Which share of Sc replaced by Lu gives ScS (rock salt) a density of states near the Fermi level of 0.375 states/eV per atom, within 0.006 states/eV per atom? We find out by calculation with r2SCAN in the unnamed plane-wave code. Runs are available only at 0, 25, 50, 75 and 100 %.

The search starts at 75 %, which gives 0.428 states/eV per atom. Too high so far. We cannot yet tell which way to move. The second run, at 25 %, yields 0.488 states/eV per atom. Wrong direction. The run at 100 %, on the opposite side, yields 0.376 states/eV per atom. The result is close enough to 0.375 states/eV per atom. The search is complete after three runs.